Finding the strain along [001] under uniaxial stress at which NiWO4 (P2/c) reaches a target density

For NiWO4 (P2/c), which strain along [001] under uniaxial stress brings the density to 7.669 g/cm³? We accept a result within 0.005 g/cm³. Calculations are done with PET-OMat-S, using UPET 0.3.1. Runs are possible only at -3.6, -2.4, -1.2 and 0 %.

First run: -2.4 %. Result: 7.637 g/cm³.

We try -3.6 % next, because the value is too low and stretching a crystal usually lowers its density. The run gives 7.671 g/cm³.

This meets the target of 7.669 g/cm³. The search took two runs.